The question here is which biaxial strain in the (001) plane brings the volume per atom of SiGe2SnO8 (Cmm2) to 9.71 Å³, within 0.03 Å³. We answer it with PBE calculations in VASP 6.6.1. Runs are possible at -2, -1, 0, +1 and +2 %, and at no other settings.

The search opens at 0 %, with a result of 9.98 Å³. With the current value too high, we can use a simple physical fact. Stretching a crystal usually gives it more volume. Following this, the search moves to -2 % and obtains 9.71 Å³. This meets the target of 9.71 Å³ within the tolerance, so no further runs are needed. In all, the search took two runs.